I am searching for the biaxial strain in the (0001) plane that brings the band gap of BN (P6_3/mmc) to 3.454 eV, within 0.009 eV. Each run is an LDA calculation in GPAW. Runs are possible at -0.75, 0, +0.75 and +1.5 % and at no other setting.

Starting at 0 %, I get 3.391 eV. That is too low, and one run does not tell me which way to go, so I made a second run at +0.75 %. It gives 3.331 eV.

The last two runs, joined by a straight line, point to about -0.79 %. The closest I can take is -0.75 %, which gives 3.450 eV. Good enough: the result is within tolerance, and I made three runs in total.

I list every run so far below, in the order in which it was made.

```
strain (%)	band gap (eV)
0	3.391
0.75	3.331
-0.75	3.450
```